Selecting from crystals that contain tantalum by formation energy

The task is to find, among 11 crystals that contain tantalum, a crystal whose formation energy is -0.824 eV/atom, within 0.070 eV/atom. Each candidate is calculated in turn with PBEsol as implemented in GPAW 26.7.0. Earlier calculations provide the mean nearest-neighbour distance for every candidate. These values are collected below.

| candidate | structure | mean nearest-neighbour distance (Å) |
|---|---|---|
| TaCu2Rh | P4/mmm | 2.6320 |
| ZrTaC2 | Imma | 2.2515 |
| TaW3Si8 | C2/m | 2.6184 |
| Ti3TaSi8 | Pmm2 | 2.4994 |
| ScTaC2 | R-3m | 2.2331 |
| TaW3Si3Ge | Pmm2 | 2.6075 |
| TaHO2 | P4/mmm | 1.9132 |
| BaTaO3 | cubic perovskite | 2.2095 |
| TaCu6W | P-6m2 | 2.5710 |
| TaNbAl4Ni2 | Cm | 2.6482 |
| TiTaSi2Ge2 | C2 | 2.5770 |

The choice of the next candidate follows a tendency seen in earlier results for crystals that contain tantalum, where a larger mean nearest-neighbour distance mostly goes with a higher formation energy.

A first calculation for TaW3Si3Ge yields 0.020 eV/atom.

With the result above the target, we continue with Ti3TaSi8, whose mean nearest-neighbour distance is smaller at 2.4994 Å. It gives -0.591 eV/atom.

Because this is too high, the search moves to ZrTaC2, a crystal with a smaller mean nearest-neighbour distance of 2.2515 Å. Its result is -0.843 eV/atom.

The search thus ends with this crystal, which meets the target within the tolerance.